This section concerns the strain along [001] under uniaxial stress needed for the uniaxial stress of ZrHfTi2O8 (Pm) to reach 0.43 GPa, within a tolerance of 0.08 GPa. I ran PBEsol calculations in VASP at successive settings. Calculations can be carried out only at the following settings: -2, -1, +1 and +2 %.

The initial calculation at −1 % resulted in −0.40 GPa.

It is known that more stretching needs more tensile stress. As my value so far was too low, I moved to +1 %, where the calculation gave 0.41 GPa. The result agrees with the target within the tolerance, and the search was complete after two runs.